# Searching crystals that contain caesium for a chosen minimum direct gap

The aim was to find, among 12 crystals that contain caesium, one whose minimum direct gap is 1.92 eV to within 0.30 eV, calculating candidates one after another with mBJ in VASP. All structures were relaxed with PBE before these calculations. We already had the mean atomic mass of each candidate, listed here.

```
candidate           mean atomic mass (u)
Cs2NaGaF6 (Fm-3m)                   47.3
CsRbMg2I6 (P-6m2)                  102.8
Cs4TaBiF12 (P-3m1)                  63.9
Cs2TlBiI6 (Fm-3m)                  144.1
Cs2PdC2 (P-3m1)                     79.3
Cs2KGaF6 (Fm-3m)                    48.9
CsAlH4 (Cmc2_1)                     27.3
CsTlPb2F6 (R3)                      86.6
Cs3As5O9 (P31m)                     54.0
CsAlTeSe (Fmmm)                     91.6
Cs2TlBiF6 (Fm-3m)                   79.3
CsRbCd2F6 (Fm-3m)                   55.7
```

Since crystals that contain caesium with a higher mean atomic mass have mostly shown a smaller minimum direct gap in earlier results, the candidates are chosen with this in mind.

A first calculation for CsTlPb2F6 yields a minimum direct gap of 5.21 eV.

Too high, so a higher mean atomic mass was needed next. CsRbMg2I6, with a mean atomic mass of 102.8 u, yields 4.35 eV.

The value is above the target, and the next candidate therefore has a higher mean atomic mass. For Cs2TlBiI6, with 144.1 u, the result is 1.79 eV.

The target, 1.92 eV, is thus matched within the tolerance, and the search ends with this crystal after three runs.